Finding the biaxial strain in the (001) plane at which the volume per atom of Na2SO4 (Fddd) is 12.94 Å³, within 0.04 Å³, took several r2SCAN calculations in VASP 6.6.1, which I describe below. The settings open to us are -1.5, 0, +1.5 and +3 %, and no other values can be run.

The first setting was 0 %, with a result of 12.34 Å³.

Since the value was too low and stretching a crystal usually gives it more volume, the sensible next step was +3 %. It gave 12.95 Å³.

Since this lies within the tolerance, the search was complete after two runs.

An interpolation between the runs puts exactly 12.94 Å³ at around +2.95 %.